The pressure at which GaN (zinc blende) reaches a given volume per atom

At which pressure does the volume per atom of GaN (zinc blende) reach 11.39 Å³, within 0.03 Å³? Calculations with PBE in CP2K answer this. The choice of setting is limited to 0, 2, 4, 6 and 8 GPa.

Start at 0 GPa. The result is 11.88 Å³. So far the value is too high. Since pressure lowers the volume per atom, we move to 4 GPa. The result is 11.62 Å³. A straight line through the last two runs reaches the target at about 7.5 GPa. The nearest available setting is 8 GPa. It gives 11.38 Å³. The result is close enough to 11.39 Å³. The search ends after three runs.